For TaVO5 (I4mm), the lattice parameter c should reach 8.05 Å, within 0.06 Å. The pressure needed is found with PET-OMAD-S in UPET. The choice is limited to 0, 4, 8 and 16 GPa, since runs are possible only there.

A first run at 0 GPa yields 9.19 Å.

The value so far is too high. Since pressure usually shortens the lattice parameters, the next setting is 8 GPa, which gives 8.80 Å.

Since the last step fell short, the search moves on to 16 GPa, which gives 8.07 Å.

The result is within the tolerance, and no further run is needed.

The complete set of runs, in chronological order, is given in the table.

| pressure (GPa) | c (Å) |
|---|---|
| 0 | 9.19 |
| 8 | 8.80 |
| 16 | 8.07 |